### Search for a target mean nearest-neighbour distance among crystals that contain scandium

Which of 17 crystals that contain scandium has a mean nearest-neighbour distance of 2.7469 Å, within 0.0300 Å? The mean nearest-neighbour distance is calculated for one candidate at a time with PBE in CP2K.

The mean atomic mass of each candidate is already known:

\begin{tabular}{lrr}
\hline
candidate & structure & mean atomic mass (u) \\
\hline
ScAl2Ga3N6 & P3m1 & 33 \\
ScCd2CuS4 & I-42m & 58 \\
ScInO3 & cubic perovskite & 42 \\
Sc3In2N5 & Immm & 43 \\
LuYSc2O6 & P4/mmm & 45 \\
LaScGe & I4/mmm & 85 \\
ScInO3 & C2/m & 42 \\
Sc2Ga2SbAsP2 & Pmm2 & 61 \\
Sc3BN4 & P3m1 & 25 \\
Sc2InF9 & Cmmm & 31 \\
YSc2N3 & Immm & 37 \\
ScAlN2 & P4/mmm & 25 \\
La2ScS3 & Immm & 70 \\
ScInO3 & Cm & 42 \\
ScAs & rock salt & 60 \\
ScOs2 & P6\_3/mmc & 142 \\
ScTaO4 & P2\_1 & 48 \\
\hline
\end{tabular}

Candidates are selected according to a trend among crystals that contain scandium: earlier results show that a higher mean atomic mass mostly goes with a larger mean nearest-neighbour distance. Calculation begins with Sc3BN4, whose mean nearest-neighbour distance is 1.9044 Å. Since the value is too low, LaScGe follows, with its higher mean atomic mass of 85 u. The result is 3.0368 Å. From the last two results, a linear estimate gives a mean atomic mass of about 70 u. The closest candidate left is La2ScS3 (70 u), which gives 2.7670 Å. This meets the target of 2.7469 Å within the tolerance, so the crystal is the one looked for.